This search seeks the strain along [100] under uniaxial stress for which the mean nearest-neighbour distance of Ta2O5 (Pmmn) equals 1.9378 Å within 0.0004 Å. All runs are PET-OMat-S+D3(BJ) calculations in UPET. Only the settings -1, -0.5, 0, +0.5 and +1 % are available for calculation.

At 0 %, the first run yields 1.9418 Å. The search has so far given a value that is too high. We used the fact that stretching a crystal usually moves its atoms apart to choose the next setting. That setting is −0.5 %. The result is 1.9417 Å. The last step moved toward the target without reaching it. Going further, the run at −1 % gives 1.9381 Å. This result matches the target of 1.9378 Å within the tolerance. The search ends here, after three runs.